Picking one of the crystals that contain lead by its mean nearest-neighbour distance

The search runs over 13 crystals that contain lead. The target mean nearest-neighbour distance is 2.957 Å, within 0.040 Å. One candidate at a time gets an r2SCAN calculation in VASP. One thing is known in advance: the mean atomic mass. This table gives it for each candidate.

```
candidate            mean atomic mass (u)
NbInPb2O6 (P4/mmm)                   71.8
ZrSnPb2O6 (P4mm)                     72.0
Pb2TeS (Fmmm)                       143.5
SnPb2C (P3m1)                       136.3
ZnCd3PbTe4Se (C222)                 119.9
GePb3Se4 (P4/mmm)                   126.3
ScNbPb2O6 (Amm2)                     64.8
Sn2Pb3Se3S2 (Cm)                    116.0
Mg3PbS4 (Pm-3m)                      51.0
SnPb (CsCl type)                    163.0
Si3Sn2Pb3 (P3m1)                    117.9
Zr10AlSnPb6 (P-31m)                 127.8
PbCl2 (Pnma)                         92.7
```

Among crystals that contain lead, earlier results link the two properties. A higher mean atomic mass mostly comes with a larger mean nearest-neighbour distance. That guides the next choice.

1. Take PbCl2 first. It gives 2.857 Å.
2. That is too low. So we want a crystal whose mean atomic mass is higher. We take Sn2Pb3Se3S2, with a mean atomic mass of 116.0 u. It gives 2.847 Å.
3. With Sn2Pb3Se3S2, we got further from the target. The rule of thumb did not hold here. The mean atomic mass clearly is not the whole story. We fell short. So we pick GePb3Se4, which has a higher mean atomic mass of 126.3 u. The result is 2.943 Å.

This is close enough to 2.957 Å. So this crystal is the one we wanted.